We want to find the biaxial strain in the (100) plane at which TiO2 (I4_1/amd) attains a volume per atom of 11.23 Å³, to within 0.02 Å³. This is done with a series of calculations using r2SCAN in VASP 6.6.1. A run is possible at each of -1.6, -0.8, 0, +0.8 and +1.6 %, and these are the only settings we can use.

We begin at 0 %, where the calculation yields 11.46 Å³. The result up to this point is too high. It is known that stretching a crystal usually gives it more volume, so the setting has to be shifted accordingly, and with −0.8 % the calculation gives 11.35 Å³. A straight line through the last two runs reaches the target at about −1.67 %. The nearest available setting is −1.6 %, and there the result is 11.24 Å³. This lies within the tolerance of the target, so the search ends here.